# Finding a target maximum zone-centre phonon frequency without LO shift among crystals that contain tellurium

We look for a crystal with a maximum zone-centre phonon frequency without LO shift of 186.7 cm⁻¹, within 6.0 cm⁻¹. There are 10 crystals that contain tellurium to choose from. Each candidate is calculated on its own, with PBEsol in the unnamed plane-wave code.

Here is the mean nearest-neighbour distance for each candidate, taken from earlier calculations.

| candidate | mean nearest-neighbour distance (Å) |
|---|---|
| Cs5AgTe3 (P-62m) | 3.3009 |
| MgAg2SnTe4 (I-42m) | 2.7516 |
| Zn2TeSe (I-42d) | 2.4946 |
| Cd2Pb2TeS3 (R3m) | 2.6764 |
| Mg4Hg2Te3Se3 (P3m1) | 2.6517 |
| Pb7Te2S5 (C2/m) | 2.9664 |
| Cd6Te3Se2S (P3m1) | 2.6617 |
| NaInTe2 (I4/mcm) | 2.9863 |
| CdCu2SiTe4 (Aem2) | 2.5546 |
| Ba2CaTeO6 (Fm-3m) | 2.1722 |

We use a trend from earlier results. In crystals that contain tellurium, a larger mean nearest-neighbour distance usually comes with a lower maximum zone-centre phonon frequency without LO shift.

1. Candidate 1 is Cd2Pb2TeS3. We get a maximum zone-centre phonon frequency without LO shift of 275.9 cm⁻¹.
2. This is too high. So we pick a crystal with a larger mean nearest-neighbour distance: MgAg2SnTe4, with 2.7516 Å. It gives 246.3 cm⁻¹.
3. We draw a straight line through the last two results. It points to a mean nearest-neighbour distance of about 2.9030 Å. The closest remaining crystal is Pb7Te2S5 (2.9664 Å). Its result is 211.8 cm⁻¹.
4. The result is too high, so we go to a larger mean nearest-neighbour distance. The next candidate is NaInTe2 (mean nearest-neighbour distance 2.9863 Å). We get 187.7 cm⁻¹.

This value is close enough to 186.7 cm⁻¹. We have found our crystal.